## Volume per atom of BaTiO3 (P4mm) as a function of pressure

The question addressed here is at which pressure the volume per atom of BaTiO3 (P4mm) comes to 12.75 Å³ within 0.04 Å³. Calculations with SCAN in GPAW provide the answer. Runs can be carried out at 0, 2, 4 and 8 GPa, and at no other setting.

The opening run is made at 0 GPa and gives 13.08 Å³. Physical reasoning fixes the next step. The present value is too high, and pressure lowers the volume per atom, so the search continues with 4 GPa, giving 12.62 Å³. A linear estimate from the last two results places the target near 2.9 GPa. The closest setting available, 2 GPa, yields 12.77 Å³. This value lies within the tolerance of the target, so the search stops here.